For Cd4Te2SeS (Pm), we look for the biaxial strain in the (001) plane that brings the density to 5.555 g/cm³, to within 0.020 g/cm³, using Stillinger-Weber calculations in LAMMPS 22 Jul 2025. Runs can be done only at -3, -1.5, 0, +1.5 and +3 %, and at no other settings.

At +3 %, the first result is 5.456 g/cm³. The current value is too low. It is known that stretching a crystal usually lowers its density, so +1.5 % is the sensible next setting. It gives 5.555 g/cm³. That is within tolerance of the target, so the search stops here after two runs.